## Finding the pressure at which HfO2 (P4_2/nmc) reaches a target density

We look for the pressure that brings the density of HfO2 (P4_2/nmc) to 10.96 g/cm³ (tolerance 0.03 g/cm³), using PET-OMat-S+D3(BJ) in UPET 0.3.1. Runs are possible only at 0, 3, 6, 9 and 12 GPa.

Starting at 0 GPa, the calculation returns 10.57 g/cm³. The current result is too low. It is known that pressure raises the density. This points to 3 GPa, which gives 10.74 g/cm³. A linear estimate places the target at about 6.9 GPa. Since 6 GPa is the nearest available setting, the next run uses it and gives 10.90 g/cm³. The direction is right, but the step is too short. At 9 GPa, the value becomes 11.04 g/cm³. No setting reaches 10.96 g/cm³ within the tolerance. 6 GPa and 9 GPa are neighbours, and their results bracket the target, but neither lies within the tolerance. The closest is 6 GPa, with 10.90 g/cm³. A straight line between the two results reaches 10.96 g/cm³ at about 7.3 GPa.